## Search over thickness of a film with (010) faces for a wanted surface energy of HfTa3 (Cmmm)

The aim was to find the thickness of a film with (010) faces at which the surface energy of HfTa3 (Cmmm) reached 2.247 J/m², within 0.004 J/m². Calculations with PBEsol in VASP 6.6.1 were used to answer this. The set of settings at which runs could be made was restricted to 4.7, 7.1, 9.5 and 11.8 Å.

The search began at 11.8 Å, which gave 2.235 J/m².

The first run sat at one end of the range of settings and fell short of the target. With settings left on one side only, 7.1 Å was chosen next. It gave 2.289 J/m².

The runs at 7.1 Å and 11.8 Å enclosed the target. A run at 9.5 Å, between them, gave 2.248 J/m².

With the result within the tolerance around the target of 2.247 J/m², the search was complete after three runs.